Finding a crystal with a chosen orbital moment of the most magnetic element among crystals that contain tin

This section records a search among 9 crystals that contain tin for one with an orbital moment of the most magnetic element of 0.0184 μB, with a tolerance of 0.0020 μB. Candidates are calculated one after another with PBEsol using VASP.

Previous calculations give the maximum atomic spin moment for each of the candidates. These values are set out in the table that follows.

```
candidate	structure	max. spin moment of an atom (μB)
CaCoNiSn2	I-4m2	0.781
Fe6SiSn2	P-62m	2.301
Fe3Sn	P6_3/mmc	2.210
MnAu2Sn	Heusler	3.898
FeSn	P6/mmm	1.782
Mn3Ge2Sn	P6/mmm	1.990
MnNiSn	P6_3/mmc	3.127
Fe6SiGeSn	P-6	2.312
Fe6SiSn	R-3m	2.491
```

In earlier results for crystals that contain tin, a lower orbital moment of the most magnetic element was mostly found where the maximum atomic spin moment was larger. This relation, limited to crystals that contain tin, is used to select candidates. The first candidate is CaCoNiSn2, with an orbital moment of the most magnetic element of 0.0828 μB. Since the result exceeds the target, Fe6SiSn is chosen next for its larger maximum atomic spin moment of 2.491 μB. Its value is 0.0350 μB. A straight line through the last two results puts the target at a maximum atomic spin moment of about 3.085 μB. Of the candidates left, MnNiSn comes closest (3.127 μB), and it gives 0.0117 μB. The search ends here without a result. By the rule applied and the data gathered, the maximum atomic spin moment of the wanted crystal ought to lie between 2.491 μB and 3.127 μB. No remaining candidate has a value in this window. The closest approach was 0.0117 μB, for MnNiSn.